Here is the search for a band gap of 6.7 eV, within 0.1 eV, among 8 crystals of three elements. Each candidate was calculated in turn with GLLB-SC in GPAW. The crystal structures were relaxed with PBEsol before these calculations.

The mean atomic mass was already known for every candidate, as listed below.

| candidate | mean atomic mass (u) |
|---|---|
| K2AuP (Cmcm) | 76.53 |
| MgGeO3 (R-3) | 28.99 |
| In2BrN (R3m) | 80.89 |
| MgSnO3 (R3c) | 38.20 |
| Sc3AlN4 (P-6m2) | 27.23 |
| WSi3O8 (C2) | 33.01 |
| Cd2SeS (Cm) | 83.96 |
| Cd6SeS5 (P3m1) | 76.14 |

For crystals of three elements, previous results suggest that the mean atomic mass and the band gap mostly move in opposite directions. Candidates with a higher mean atomic mass should therefore have a smaller band gap, and I chose on that basis.

MgSnO3 came first and gave 4.7 eV.

With the result too low, MgGeO3 came next because of its lower mean atomic mass (28.99 u). It gave 6.7 eV.

That matches the target of 6.7 eV, so the search among the crystals ended here after two runs.